### Finding the biaxial strain in the (001) plane that gives SrMnO3 (C222_1) a chosen band gap

The goal here is to find the biaxial strain in the (001) plane at which SrMnO3 (C222_1) has a band gap of 0.86 eV, within 0.01 eV. We answer this with PBE, using CP2K 2026.2. Before these calculations, the structures had been relaxed with another method, PBEsol. Keep in mind that the settings are fixed in advance. Only -1.5, 0, +1.5 and +3 % can be used.

As a starting point, we take 0 %. The result is 0.83 eV. That is too low. To find out which way to move, a second run at -1.5 % is needed. It gives 0.80 eV. A linear estimate from the last two runs puts the target near +1.5 %. The nearest setting we can use is +1.5 %. It gives 0.86 eV. That is close enough to 0.86 eV, and no further runs are needed.